Calculations with PET-OMat-S, carried out in UPET 0.3.1, are used to find the pressure at which CoNi6Pd (R-3m) has a density of 9.793 g/cm³, to within 0.040 g/cm³. At settings other than 0, 5, 10 and 20 GPa, no runs could be done.

At 5 GPa, the first calculation yields 9.571 g/cm³. It is known that pressure raises the density. With the current value too low, the search therefore moves to 10 GPa, where the result is 9.786 g/cm³. With this value the tolerance is met, and the search is complete.